At which biaxial strain in the (001) plane does the density of In2BP3 (I-4m2) come to 4.67 g/cm³, within 0.01 g/cm³? I answered this with PBEsol calculations in VASP. Runs can be done at -3.6, -2.4, -1.2 and 0 % and at no other setting.

I began with a run at 0 % and got 4.60 g/cm³.

The value so far is too low. Since stretching a crystal usually lowers its density, I moved to -1.2 %, which gave 4.67 g/cm³. Since this lies within the tolerance, no further runs were needed. The search took two runs in total.